The question in this part is which of 12 crystals of space group P3m1 has a minimum optical phonon frequency of 19.1 cm⁻¹, within 2.0 cm⁻¹, where the minimum optical phonon frequency is calculated for one candidate at a time with PBE+D3(BJ) in VASP.

For each of the candidates, the mean nearest-neighbour distance had already been calculated previously, and the values are listed below.

\begin{tabular}{lr}
\hline
candidate & mean nearest-neighbour distance (Å) \\
\hline
HfPI & 2.68 \\
Al2SbAs & 2.52 \\
PtSnS4 & 2.48 \\
Sb2Te2ICl & 2.99 \\
Hf3Se2S4 & 2.56 \\
As2Te2ICl & 2.82 \\
SnPI & 2.78 \\
GdAlO3 & 1.99 \\
CuAsPCl & 2.46 \\
ZnCdO2 & 2.03 \\
TaPbPCl & 2.54 \\
Bi2Te2ICl & 3.05 \\
\hline
\end{tabular}

For crystals of space group P3m1, earlier results indicate that a larger mean nearest-neighbour distance usually goes together with a lower minimum optical phonon frequency. This helped in deciding which candidate to try. The first calculation was done for GdAlO3, and the result is 126.6 cm⁻¹. Because the last result is too high, Bi2Te2ICl was taken next, as its mean nearest-neighbour distance of 3.05 Å is larger, and the calculation gives 20.0 cm⁻¹. This is close enough to the target of 19.1 cm⁻¹, so this crystal is the one that was sought, found after two runs.